## Finding a target maximum atomic spin moment among crystals of three elements

Among 9 crystals of three elements, we looked for one with a maximum atomic spin moment of 3.29 μB, within 0.06 μB. The maximum atomic spin moment was calculated with PBE in VASP, candidate by candidate. Earlier calculations gave the density of states near the Fermi level of each candidate. The table lists them.

```
candidate     structure  DOS within 0.2 eV of the Fermi level (states/eV per atom)
InCo2Cu            P3m1                                                      0.848
Fe4Ni2Cu           R-3m                                                      1.040
VCrPt4             C2/m                                                      0.903
MnAg2Sn         Heusler                                                      0.341
NiCuPt     half-Heusler                                                      1.488
MnFeNi2            P4mm                                                      1.376
TiCrCo4           F-43m                                                      1.472
TiMnSb2           P-3m1                                                      0.740
Co8RhRu            P3m1                                                      1.032
```

Among crystals of three elements, a higher density of states near the Fermi level had mostly gone with a smaller maximum atomic spin moment in earlier results. We used this to choose.

The first candidate was Co8RhRu. Its maximum atomic spin moment came out as 1.74 μB.

This was too low. We picked MnAg2Sn, with a lower density of states near the Fermi level of 0.341 states/eV per atom. The result was 3.95 μB.

Too high. The next candidate needed a higher density of states near the Fermi level. TiMnSb2 had 0.740 states/eV per atom and gave 3.32 μB.

This crystal met the target of 3.29 μB. The search ended.